### Dependence of the formation energy of CaZrO3 (Pnma) on share of O replaced by S, with a search for a set value

At which share of O replaced by S the formation energy of CaZrO3 (Pnma) reaches -3.36 eV/atom, within 0.08 eV/atom, is determined below by a series of PBE calculations in VASP. The available runs are restricted to the settings 0, 16.7, 58.3, 91.7 and 100 %.

At 16.7 %, the first run yields -3.02 eV/atom. The value is too high, but one run alone does not indicate the direction of change, so a second run follows at 91.7 %, giving -1.86 eV/atom. The direction of the last step was wrong. A run at 0 %, on the other side, gives -3.33 eV/atom. With this result the target of -3.36 eV/atom is met within the tolerance, and the search ends.